**Cs2NaInH6 (Fm-3m): reaching a target band gap by varying the pressure**

This search concerns Cs2NaInH6 (Fm-3m). We want its band gap to come to 1.21 eV, within 0.02 eV, by choosing the pressure. Each setting is calculated with PBEsol in the unnamed plane-wave code. Settings in between cannot be run. The allowed settings are -2, -1, 0, 0.3, 0.7, 1.5, 3, 5, 7.5 and 10 GPa.

A first run at 0 GPa gives 1.14 eV.

Too low so far. A single run cannot show the direction. We therefore try 3 GPa, which gives 1.28 eV.

A linear estimate from the last two runs points to about 1.50 GPa. We take the nearest setting, 1.5 GPa. The result is 1.22 eV.

The tolerance is met. The search took three runs in total.

Every run from this section appears in the following table. The rows follow the order of the runs.

\begin{tabular}{lr}
\hline
pressure (GPa) & band gap (eV) \\
\hline
0 & 1.14 \\
3 & 1.28 \\
1.5 & 1.22 \\
\hline
\end{tabular}